Searching crystals of space group C222 for a chosen minimum optical phonon frequency

This example searches 10 crystals of space group C222 for a minimum optical phonon frequency of 99.31 cm⁻¹, within 3.00 cm⁻¹. Using MACE with MACE-MPA-0, we calculate the candidates one by one. Earlier calculations already give the bulk modulus of each candidate, as listed in the table below.

<table>
<tr><th>candidate</th><th>bulk modulus (GPa)</th></tr>
<tr><td>Hf2WMoSi8</td><td>186.03</td></tr>
<tr><td>ZrTa2Si6</td><td>208.94</td></tr>
<tr><td>TiTa2Si6</td><td>222.19</td></tr>
<tr><td>Ge3Sn9O16</td><td>61.38</td></tr>
<tr><td>ZrHf3O8</td><td>162.11</td></tr>
<tr><td>Ti2WGe6</td><td>154.46</td></tr>
<tr><td>HfTa2Si6</td><td>215.90</td></tr>
<tr><td>Al8Cu2PtRh</td><td>140.17</td></tr>
<tr><td>Ta4Al11Pt</td><td>173.13</td></tr>
<tr><td>NiPdSn8</td><td>56.31</td></tr>
</table>

In earlier results for crystals of space group C222, the bulk modulus and the minimum optical phonon frequency have mostly risen together, so that a higher bulk modulus usually means a higher minimum optical phonon frequency. We follow this pattern when choosing the next candidate. The first candidate is Ge3Sn9O16, with a minimum optical phonon frequency of 51.25 cm⁻¹. As the value falls short of the target, a crystal with a higher bulk modulus is chosen next. This is Ti2WGe6, at 154.46 GPa, and the result is 99.25 cm⁻¹. This crystal therefore meets the target, and the search stops after two runs.